At what biaxial strain in the (111) plane does the maximum lasting d-shell moment of AlFe3 (Fm-3m) reach 2.158 μB, to within 0.004 μB? This question is addressed here by calculations with PBEsol+DMFT in w2dynamics. The crystal structures had been relaxed beforehand with PBEsol. The calculations assume a paramagnet at 600 K. The set of settings at which calculations were possible is limited to -2, -1, 0, +1 and +2 %.

The search begins at 0 %, where the value obtained is 2.208 μB. The value lies above the target. To establish the direction in which to proceed, a second run is made at +2 %, with the result 2.246 μB.

Drawing a straight line through the two most recent results suggests about −2.6 %. The run is therefore made at −2 %, the nearest available setting, and yields 2.158 μB. This lies within the tolerance around the target of 2.158 μB, and the search ends after three runs.